For SiC (R3m), the aim was to find the biaxial strain in the (11-20) plane at which the mean nearest-neighbour distance came to 1.907 Å, to within 0.002 Å. This was done by calculations with PET-OMat-S, using UPET 0.3.1. No settings other than -2, -1, 0, +1 and +2 % could be used for the runs.

At 0 %, the first calculation yielded 1.895 Å. The current result was too low. As stretching a crystal usually moves its atoms apart, the setting was moved to +2 %, where the value came out at 1.907 Å. This result met the target of 1.907 Å within the tolerance, which ended the search after two runs.